This search goes through 12 crystals of four elements until one reaches a formation energy of −0.726 eV/atom within 0.100 eV/atom. Calculations use r2SCAN in VASP 6.6.1, one candidate at a time. Earlier calculations give the following values of mean nearest-neighbour distance for the candidates.

| candidate | structure | mean nearest-neighbour distance (Å) |
|---|---|---|
| Al2CuAuS4 | I-4 | 2.2967 |
| NiRuSiGe | Pmn2_1 | 2.3625 |
| Ni3PdRu4Si4 | Pm | 2.3625 |
| BaSrTi2O6 | Cm | 2.0689 |
| Ba2HfTiO6 | P4mm | 2.1452 |
| Co2NiPtSi4 | Pm | 2.2792 |
| TiSnPb2O6 | Pmm2 | 2.0627 |
| Nb4Co4SiGe3 | P-43m | 2.4382 |
| Zn2Pb2As3P | C2 | 2.4741 |
| ZrHfGe2O8 | P422 | 1.8553 |
| CuGe2Te2Se | Imm2 | 2.5191 |
| MgPb2TeSe2 | I4/mmm | 2.9204 |

Among crystals of four elements, a larger mean nearest-neighbour distance has mostly gone with a higher formation energy in earlier results. The search uses this to pick candidates.

First, Ba2HfTiO6 is calculated, giving a formation energy of −3.602 eV/atom. Too low. The next candidate, MgPb2TeSe2, has a larger mean nearest-neighbour distance of 2.9204 Å and gives −0.785 eV/atom. MgPb2TeSe2 meets the target of −0.726 eV/atom with −0.785 eV/atom, after two runs.